The share of Sb replaced by Sc at which the formation energy of GaSb3Te5Se (Pm) reaches −0.4636 eV/atom, within 0.0400 eV/atom, is determined from calculations with PBE in Quantum ESPRESSO 7.5. The settings accessible to the calculations are restricted to 0, 33.3, 66.7 and 100 %.

Starting at 0 %, the calculation yields −0.1642 eV/atom. With the first run placed at the extreme setting and its value too high, all remaining candidates lay on one side. Of these, 66.7 % was calculated next and yielded −0.7369 eV/atom. Assuming a linear dependence between the last two points, the target would be reached at about 35 %. At 33.3 %, the nearest setting available, −0.4429 eV/atom is obtained. The result therefore agrees with the target of −0.4636 eV/atom within the tolerance, so no further runs were made. In total, three runs were required.